## Which share of Si replaced by Ge brings the lattice parameter a of Si5SnN8 (Pm) to a set value?

Which share of Si replaced by Ge gives Si5SnN8 (Pm) a lattice parameter a of 8.060 Å, to within 0.020 Å? Runs with HSEsol+SOC in the unnamed plane-wave code settle the question. Only the settings 0, 40, 60, 80 and 100 % are available for runs.

The search begins at 0 %, which gives 7.682 Å. The first value is too low, and the setting behind it already lies at the edge of the range. The remaining candidates all lie on one side, and 60 % comes next. It yields 7.919 Å. A linear estimate from the last two runs points to about 96 %. You take the closest setting, 100 %, and get 8.065 Å. The value is within the tolerance, and the search ends after three runs.